What pressure brings the maximum zone-centre phonon frequency without LO shift of AlCo (CsCl type) to 317.7 cm⁻¹? We accept anything within 4.0 cm⁻¹ and find it with SevenNet-0 calculations in SevenNet. Keep in mind that runs are possible only at 0, 5, 10, 15 and 20 GPa, and at no other setting.

A first run at 0 GPa gives 247.2 cm⁻¹. Starting at the edge of the available settings gave a value below what we want. Nothing lies past that edge, so the search can only continue inward, with 10 GPa. That run gives 295.0 cm⁻¹.

If we draw a straight line through the last two points, it hits the target near 14.7 GPa. So we run at 15 GPa, the closest available setting, and get 316.4 cm⁻¹. That falls within the tolerance, so we are done.